# Searching crystals of space group P6_3mc for a given mean nearest-neighbour distance

Task: search 9 crystals of space group P6_3mc for a mean nearest-neighbour distance of 1.9954 Å within 0.0300 Å, running PET-OMat-S+D3(BJ) in UPET 0.3.1 for one candidate at a time.

Known beforehand is the mean atomic mass of every candidate:

```
candidate  mean atomic mass (u)
HgS                       116.3
ZnPbTe2                   131.9
HgTe                      164.1
HgO                       108.3
AlSe                       53.0
SiPbC2                     64.8
GeC                        42.3
HgSe                      139.8
Ga3As2P                    65.0
```

Use the trend found earlier for crystals of space group P6_3mc: a higher mean atomic mass mostly means a larger mean nearest-neighbour distance. We start with ZnPbTe2: 2.7575 Å. This is too high, so a crystal with a lower mean atomic mass comes next: GeC, with a mean atomic mass of 42.3 u. It gives 1.9780 Å. The search ends here: this crystal is the one sought, after two runs.